## The density of crystals that contain oxygen: locating a chosen value

To find which of 12 crystals that contain oxygen reaches a density of 8.0 g/cm³ within 0.2 g/cm³, calculations with PET-OMat-S in UPET are made candidate by candidate. The following table gives the known mean atomic mass of each candidate.

```
candidate         mean atomic mass (u)
Cd2SiSnO6 (R3)                      47
TiAlBi2O6 (R3)                      59
Lu2O3 (P-3m1)                       80
NbVO4 (I-4m2)                       35
GeO2 (C2/c)                         35
YScMn2O6 (P-3m1)                    34
HfNb2WO8 (Pmmm)                     56
Li2VZnO4 (P-6m2)                    24
CrPdO2 (R-3m)                       48
YSc2InO6 (R32)                      39
MgV2SiO8 (Amm2)                     24
KYCr2O6 (P4/mmm)                    33
```

Among crystals that contain oxygen, a higher mean atomic mass has mostly gone with a higher density in earlier results, and this guides the search.

To begin with, KYCr2O6 is calculated and yields 4.8 g/cm³.

Since the result is too low, the next candidate has a higher mean atomic mass. This is HfNb2WO8, at 56 u, and it gives 7.5 g/cm³.

A straight line through the last two results puts the target at a mean atomic mass of about 60 u. Of those left, TiAlBi2O6 comes nearest (59 u), and it gives 8.0 g/cm³.

The crystal thus meets the target within the tolerance, and the search ended.